## Searching films that contain scandium for a chosen density of states near the Fermi level

The question is which of 9 films that contain scandium reaches a density of states near the Fermi level of 0.945 states/eV per atom, to within 0.030 states/eV per atom. Each candidate is calculated separately with PBEsol, using GPAW 26.7.0.

From earlier calculations, the mean nearest-neighbour distance of every candidate is already known:

| candidate | crystal structure | film | mean nearest-neighbour distance (Å) |
|---|---|---|---|
| ScAg(110) | – | 10 Å, Sc at the surface | 2.83 |
| ScCoSn(110) | Fmmm | 4.6 Å | 2.42 |
| ScVSiGe(010) | Pmc2_1 | 5.1 Å | 2.46 |
| MgScAl2(111) | – | 8 Å, Al at the surface | 3.00 |
| Sc2Pt3Si2(010) | – | 9 Å, Sc at the surface | 2.53 |
| ScAl2P3(11-20) | P-6m2 | 7.2 Å | 2.42 |
| ScB12(001) | Fm-3m | 3.7 Å | 1.73 |
| MgScGe2(010) | Amm2 | 6.1 Å | 2.63 |
| ScIn2S3(001) | – | 8 Å, In at the surface | 2.61 |

Earlier results for films that contain scandium show that those with a larger mean nearest-neighbour distance mostly have a higher density of states near the Fermi level. This rule guides the choice of the next candidate.

We start with ScAg(110), which gives 1.074 states/eV per atom.

This is too high, so the next candidate should have a smaller mean nearest-neighbour distance. We take ScIn2S3(001), whose mean nearest-neighbour distance is 2.61 Å. It gives 0.925 states/eV per atom.

No further crystals need to be checked, because this result is within the tolerance. This crystal is the one that was looked for.